**Finding the biaxial strain in the (0001) plane at which Sc3Al2N5 (R-3m) reaches a given mean nearest-neighbour distance**

The task is to find the biaxial strain in the (0001) plane at which Sc3Al2N5 (R-3m) has a mean nearest-neighbour distance of 2.10 Å, within 0.01 Å. For this, calculations are made with PBEsol in VASP. The choice of settings is limited, since a run can be set up only at -4.5, -3, -1.5 and 0 %.

To begin with, a calculation is made at 0 %. It gives 2.14 Å. A value that is too high has been obtained. As stretching a crystal usually moves its atoms apart, the next run is made at -3 %. This run yields 2.10 Å. This is within the tolerance, so the search is complete.